At which biaxial strain in the (001) plane does the volume per atom of LiInO2 (I4_1/amd) reach 10.86 Å³, within 0.02 Å³? Calculations with PBEsol+D3(BJ) in SIESTA answer this. The available settings are -3, -1.5, 0, +1.5 and +3 %, and no others can be run.

Starting at 0 %, the calculation gives 10.70 Å³. The current result is too low, and stretching a crystal usually gives it more volume. The search therefore continues with +3 %, which gives 11.02 Å³. Drawing a straight line through the last two results puts the target near +1.5 %. The next run is at +1.5 %, the nearest setting available, and gives 10.85 Å³. This is within the tolerance. The search is complete.